**Matching a target effective electron mass among crystals that contain oxygen**

The target was an effective electron mass of 0.738 mₑ, within 0.040 mₑ, among 13 crystals that contain oxygen. Each candidate was calculated separately with vdW-DF-C09 in SIESTA. The crystal structures had been relaxed beforehand with r2SCAN.

Before the search, the minimum direct gap of each candidate was known from earlier calculations. The values were these.

```
candidate,minimum direct gap (eV)
I2O5 (P2_1/c),2.63
LaLuO3 (P3m1),4.29
ScTaSn2O6 (Fm-3m),1.84
Mg3Hf2O7 (Cmc2_1),4.52
LiWBiO6 (Imma),1.52
BaCaTi2O6 (Amm2),2.39
Ba2CaTi3O9 (P-3m1),2.00
MgZnCdO3 (Cmc2_1),0.97
BaZrAl2O6 (R32),3.04
ZrHf3O8 (P-4m2),4.30
HfSn3O8 (Pmmm),1.41
CaSn2PbO6 (P4/mmm),2.16
Si2GeSnO8 (P1),3.21
```

Since earlier results for crystals that contain oxygen had mostly paired a larger minimum direct gap with a larger effective electron mass, this relation was used to pick the next candidate. Calculation began with Ba2CaTi3O9, whose effective electron mass came out at 0.553 mₑ. The result fell short of the target, and I2O5, whose minimum direct gap was 2.63 eV, was chosen for its larger minimum direct gap. It gave 0.755 mₑ. This crystal was the one sought, and no further candidates were examined.